At which biaxial strain in the (0001) plane does AlBPN (P3m1) attain a minimum direct gap of 2.29 eV, within a tolerance of 0.01 eV? Calculations with G0W0@PBE in VASP 6.6.1 are used to answer this. The geometries were taken from an earlier relaxation carried out with PBEsol. Calculations are available only at the following settings: 0, +0.8, +1.6 and +2.4 %.

A first calculation is carried out at +0.8 %. It gives 2.36 eV. The result lies above the target. To establish which way the value moves, a further run is made at 0 %. It yields 2.37 eV. Since the previous step led away from the target, the setting is moved to the other side, to +2.4 %, where the result is 2.26 eV. On a linear estimate from the last two runs, the target lies near +1.75 %. The closest setting available is +1.6 %, and the result there is 2.31 eV. No available setting reproduces 2.29 eV within the tolerance. The neighbouring settings +1.6 % and +2.4 % bracket the target, and the better of them, +1.6 %, gives 2.31 eV. A straight line through both results reaches the target at approximately +1.92 %.